# Finding the biaxial strain in the (0001) plane at which WSe2 (P6_3/mmc) reaches a set mean nearest-neighbour distance

Which biaxial strain in the (0001) plane brings the mean nearest-neighbour distance of WSe2 (P6_3/mmc) to 2.528 Å, within 0.001 Å? Calculations with PET-OMat-S+D3(BJ), done in UPET, settle this. Only the settings -2, -1, 0, +1 and +2 % can be computed.

Run 1 is at 0 %. It gives 2.535 Å.

The value is too high. We know that stretching a crystal usually moves its atoms apart. So we move to -2 %. The result is 2.525 Å.

Drawing a straight line through the last two results points to about -1.4 %. The next run is at -1 %, the nearest possible. It gives 2.530 Å.

The target 2.528 Å falls between two neighbouring settings, -2 % and -1 %. Neither result is within the tolerance. The search stops here. The nearest result comes from -1 % and is 2.530 Å. Interpolating linearly, the target would be reached at about -1.4 %.